Calculations with PET-MAD-S 1.6 in UPET 0.3.1 are used to find, among 11 crystals of space group Immm that contain nitrogen, a crystal with a lattice parameter a of 3.13 Å, within 0.01 Å. The candidates are treated one at a time.

The following table lists the known mean atomic mass of each candidate.

| candidate | mean atomic mass (u) |
|---|---|
| HfNb4N5 | 62.01 |
| Sc2AlN3 | 26.49 |
| Ga2InN3 | 49.38 |
| AlGa2N3 | 34.74 |
| Zr2HfTi2N5 | 52.67 |
| YAl4N5 | 26.69 |
| Sc2InN3 | 41.13 |
| AlIn2N3 | 49.77 |
| ZrTi2N3 | 38.16 |
| Sc2GaN3 | 33.61 |
| TiNb4N5 | 48.95 |

In selecting candidates, use is made of the observation, based on earlier results for crystals of space group Immm that contain nitrogen, that a higher mean atomic mass is mostly associated with a larger lattice parameter a.

The search begins with AlGa2N3, for which the calculation gives 2.94 Å.

To raise the result, a candidate with a higher mean atomic mass is selected, namely HfNb4N5 (62.01 u). It yields 3.13 Å.

The result matches the target of 3.13 Å within the tolerance, so this crystal is identified as the one sought.